The question considered here is which thickness of a film with (001) faces brings the surface energy of WGe2 (I4/mmm) to 1.736 J/m², to within 0.006 J/m². It is answered by calculations in GPAW with PBEsol. Runs were possible at 4.1, 8.2, 12.3 and 16.4 Å only, and the discussion below is confined to these settings.

Beginning at 8.2 Å, the first run returns 1.779 J/m².

The result is too high. Since one run alone does not indicate the direction in which to proceed, a further calculation follows at 4.1 Å, which yields 1.734 J/m².

As this value is within the tolerance of the target, the search is concluded, having required two runs in total.